Using PBE in SIESTA, we look for the strain along [111] under uniaxial stress that brings the band gap of Mg3ZnO4 (Pm-3m) to 2.32 eV, within 0.01 eV. Keep in mind, though, that runs are possible at -4.5, -3, -1.5 and 0 % and nowhere in between.

The first run is at 0 %, and it comes out at 2.27 eV.

An extreme setting was tried first, and its value is too low. The search therefore moves to the remaining side, starting with -3 %, which yields 2.35 eV.

From the last two runs, a straight line suggests about -1.9 %. So -1.5 % is next, being the nearest we have, and it comes out at 2.32 eV.

That is close enough, and with three runs made the search is finished.